The aim is the thickness of a film with (010) faces at which the density of states near the Fermi level of ZrTiN (Cmmm) comes to 1.00 states/eV per atom, within 0.01 states/eV per atom. The runs use PBE in GPAW. No setting other than 3.8, 7.7, 11.5 and 15.4 Å can be run.

Starting at 3.8 Å, the value is 1.03 states/eV per atom. The opening run, at an extreme setting, gave too high a value. That leaves settings on a single side. Next is 7.7 Å, with a result of 1.00 states/eV per atom. That result meets the target of 1.00 states/eV per atom within the tolerance. The search stops after two runs.